### Crystals that contain germanium: selection of a candidate by effective electron mass

This search examines 10 crystals that contain germanium for an effective electron mass of 0.52 mₑ, with a tolerance of 0.03 mₑ. Each candidate is calculated individually with PBE+U, using SIESTA.

The candidates and their band gap, as known from earlier calculations, are given in the table below.

| candidate | structure | band gap (eV) |
|---|---|---|
| ZrGeO4 | I-4m2 | 2.478 |
| ZrGeO4 | Cmmm | 1.034 |
| TiGe2O6 | C2 | 3.707 |
| TiGeO3 | cubic perovskite | 1.903 |
| HfGeO4 | Cmmm | 1.210 |
| GeSnO4 | F-43m | 1.071 |
| SiGeO4 | F-43m | 3.613 |
| ZrGe2S2O4 | P1 | 1.972 |
| Si2GeSnO8 | Immm | 1.639 |
| GeCO4 | F-43m | 2.456 |

Earlier results for crystals that contain germanium show that those with a larger band gap mostly have a larger effective electron mass. This guides the choice of candidates.

Starting with HfGeO4, one obtains an effective electron mass of 0.30 mₑ.

Since the result is too low, the search moves to a larger band gap. The candidate TiGeO3, whose band gap is 1.903 eV, gives 0.28 mₑ.

Against the expected tendency, TiGeO3 gives a value further from the target. This shows that the band gap alone does not determine the outcome, and the search proceeds. Since the result is too low, the search moves to a larger band gap. The candidate ZrGeO4 (I-4m2), whose band gap is 2.478 eV, gives 0.63 mₑ.

According to a linear estimate based on the last two results, the target corresponds to a band gap of about 2.297 eV. GeCO4, at 2.456 eV, is the closest candidate remaining and gives 0.52 mₑ.

Accordingly, this is the crystal sought, and the search is concluded.